### A prescribed work function for Nb2C (CdI2 type) and the thickness of a film with (10-10) faces required to reach it

Calculations with PBE, performed with VASP 6.6.1, are used to establish at which thickness of a film with (10-10) faces the work function of Nb2C (CdI2 type) comes to 3.38 eV within 0.01 eV. The settings open to calculation are restricted to 5.4, 8.1, 10.8 and 13.6 Å.

The search is begun at 13.6 Å, where 3.25 eV is obtained. A value that is too low was obtained in the first run, which used the end point of the range of settings. The remaining settings all lie on one side of it, and 10.8 Å is taken next. It gives 3.26 eV. The last step went in the right direction but not far enough, so the next run is made at 5.4 Å. It gives 3.38 eV. This value lies within the tolerance of the target, so the search is concluded after three runs.